We search 10 crystals that contain zinc for a formation energy of -0.908 eV/atom within 0.050 eV/atom, running MACE-MPA-0+D3(BJ) in MACE for one candidate after another.

The mean atomic mass of each candidate is already known:

| candidate | mean atomic mass (u) |
|---|---|
| Zn2SeS (I-42m) | 60.45 |
| MgZnO2 (P3m1) | 30.42 |
| Zn3Cd2HgS6 (Pm) | 67.83 |
| Mg3Zn3Se5O (R32) | 56.66 |
| ZnSnO3 (R-3) | 46.42 |
| MgZn2GaInO6 (Pm) | 39.60 |
| ZnCdSiO4 (Pmma) | 38.55 |
| Na4TiZn2SnSe6S2 (Cm) | 57.95 |
| MgZn4S5 (R3m) | 44.61 |
| Na2ZnPbO4 (C222_1) | 47.82 |

Earlier results for crystals that contain zinc show that those with a higher mean atomic mass mostly have a higher formation energy. This guides the choice of the next candidate. We start with Zn3Cd2HgS6. Its formation energy comes out as -0.681 eV/atom. Since the value is too high, we choose Zn2SeS, whose mean atomic mass is lower at 60.45 u. The result is -0.770 eV/atom. The last two results, on a straight line, reach the target at a mean atomic mass of about 49.01 u. We take Na2ZnPbO4 (47.82 u), the nearest remaining, and get -1.450 eV/atom. From a linear estimate, the target lies at a mean atomic mass of about 57.89 u. Among the candidates left, Na4TiZn2SnSe6S2 is closest with 57.95 u, giving -0.901 eV/atom. This is the crystal the search was looking for.